Which of the crystals that contain gallium has the wanted formation energy

The aim is to find, among 12 crystals that contain gallium, one with a formation energy of −0.35 eV/atom, within 0.02 eV/atom. Candidates are calculated one by one with PET-OMat-S in UPET 0.3.1.

Known values of the mean nearest-neighbour distance, from earlier calculations:

| candidate | mean nearest-neighbour distance (Å) |
|---|---|
| AlGa7P8 (P-4m2) | 2.38 |
| AlGaAsP3 (P3m1) | 2.39 |
| Ga3AsP2 (Cc) | 2.40 |
| GaIn2Sb3 (I-4m2) | 2.79 |
| GaMo4Se8 (F-43m) | 2.46 |
| Ga3Sb2As (P3m1) | 2.59 |
| GaNi6SnP (P-6) | 2.33 |
| Ga2CuPt4Re (R-3m) | 2.61 |
| GaCd4Ni5 (P4/m) | 2.57 |
| Sc4GaInN6 (Pmmn) | 2.21 |
| Al2Ga2SbAs3 (Cmm2) | 2.52 |
| AlGa2In2P5 (R3m) | 2.42 |

Earlier results for crystals that contain gallium suggest that a larger mean nearest-neighbour distance usually comes with a higher formation energy. The search uses this.

First: GaCd4Ni5. Result: −0.05 eV/atom. The last result is too high. A smaller mean nearest-neighbour distance points to AlGa2In2P5 (2.42 Å), which gives −0.36 eV/atom. That matches −0.35 eV/atom within the tolerance. The search stops after two runs.